Ti (hcp): adjusting biaxial strain in the (0001) plane to reach a wanted mean nearest-neighbour distance

The aim here is a mean nearest-neighbour distance of 2.8672 Å for Ti (hcp), accurate to 0.0007 Å, and the setting to vary is the biaxial strain in the (0001) plane. All runs use PBE in GPAW 26.7.0. We should keep in mind that runs can only be made at the following settings: 0, +0.8, +1.6 and +2.4 %.

At 0 %, the starting point, the result is 2.8733 Å.

With the first run at one end of the range and its value too high, there is only one direction left to search. +0.8 % comes next and yields 2.8693 Å.

We are closer, though not yet there. Continuing to +1.6 %, we find 2.8659 Å.

Between the neighbouring settings +0.8 % and +1.6 % the result passes the target of 2.8672 Å, yet neither run falls within the tolerance. The best we have is +1.6 %, which gives 2.8659 Å. If we interpolate linearly, the target corresponds to about +1.29 %.